**Mg2Zn3O5 (R3m): pressure required for a target volume per atom**

The volume per atom of Mg2Zn3O5 (R3m) is to be brought to 12.32 Å³ (tolerance 0.02 Å³) by varying the pressure. Each run uses MACE-MPA-0 in MACE 0.3.16. The calculations can be done at 0, 1.5, 3 and 4.5 GPa and at no other settings.

At 3 GPa the first run gives 12.05 Å³. So far the value is too low. The next run uses 0 GPa, chosen because pressure lowers the volume per atom. It gives 12.33 Å³. That meets the target 12.32 Å³ within tolerance. Search stopped after two runs. By interpolation between the runs, the exact value 12.32 Å³ corresponds to about 0.11 GPa.